**GaIn2As3 (Imm2): share of In replaced by Al for a specified band gap**

At which share of In replaced by Al does GaIn2As3 (Imm2) have a band gap of 0.07 eV, within 0.03 eV? This is determined with PBEsol calculations in VASP 6.6.1. Runs are possible only at 0, 25, 50, 75 and 100 %.

A first calculation at 50 % yields 0.58 eV. The value is above target. To find the direction, the next run is at 75 %: 0.94 eV. A straight line through the last two runs reaches the target near 15 %. The nearest available setting, 25 %, gives 0.16 eV. Not far enough yet. A run further on, at 0 %, gives 0.00 eV. Look at 0 % and 25 %. No other setting lies between them. The target of 0.07 eV falls between their results. But both results miss the tolerance. So the search ends with 0 % as the closest, at 0.00 eV. Drawing a straight line between the two results gives about 11 %.

All runs are collected in the following table in the order of execution.

```
share replaced (%)	band gap (eV)
50	0.58
75	0.94
25	0.16
0	0.00
```